Biaxial strain in its plane as a control on the density of states near the Fermi level of NbMoSe4 (single layer)

We search for the biaxial strain in its plane that brings the density of states near the Fermi level of NbMoSe4 (single layer) to 0.666 states/eV per atom, with a tolerance of 0.006 states/eV per atom. Each run uses PBEsol in VASP 6.6.1. Only the settings -1.6, -0.8, 0, +0.8 and +1.6 % are available for runs.

The search begins at -0.8 %, with a result of 0.702 states/eV per atom. Since the value is too high and the direction is unknown, we try 0 %. This gives 0.665 states/eV per atom. The value is close enough to the target, so the search ends after two runs. An interpolation between the runs places exactly 0.666 states/eV per atom at about -0.022 %.